We look for a crystal among 12 films with (110) faces with an ionisation energy of 5.204 eV, to within 0.070 eV. Each run covers one candidate, with PBE in SIESTA. The band gap of each candidate is known from earlier calculations:

| candidate | crystal structure | film | band gap (eV) |
|---|---|---|---|
| YScN2(110) | P4/mmm | 7.1 Å | 0.148 |
| Na2HgO2(110) | I4/mmm | 4.9 Å | 1.924 |
| Cd7Te2S5(110) | – | 15 Å, Te at the surface | 0.872 |
| NaBr(110) | rock salt | 8.5 Å | 3.816 |
| Cs2PbCl6(110) | Fm-3m | 3.8 Å | 1.674 |
| LiAgSi4N6(110) | – | 9 Å, Ag at the surface | 2.052 |
| Cs2TlFeF6(110) | Fm-3m | 6.6 Å | 1.664 |
| InCuSe2(110) | I-42d | 6.2 Å | 0.878 |
| SnPb2S3(110) | I4/mmm | 8.9 Å | 0.751 |
| SrCl2(110) | fluorite | 17.1 Å | 4.859 |
| Ga2BiSb(110) | I-42d | 4.5 Å | 0.850 |
| Mg3Zn2O5(110) | I4/mmm | 4.3 Å | 2.321 |

In earlier results for films with (110) faces, the ionisation energy is mostly higher where the band gap is larger. This is used to pick candidates.

Run 1, SrCl2(110): 5.998 eV. The result is above the target, so the next candidate has a smaller band gap. NaBr(110), at 3.816 eV, gives 5.781 eV. A linear estimate from the last two results places the target near a band gap of 1.043 eV. The closest remaining candidate is InCuSe2(110), at 0.878 eV, which gives 5.223 eV. The calculation for InCuSe2(110) gives 5.223 eV, meeting the target. The search ends after three runs.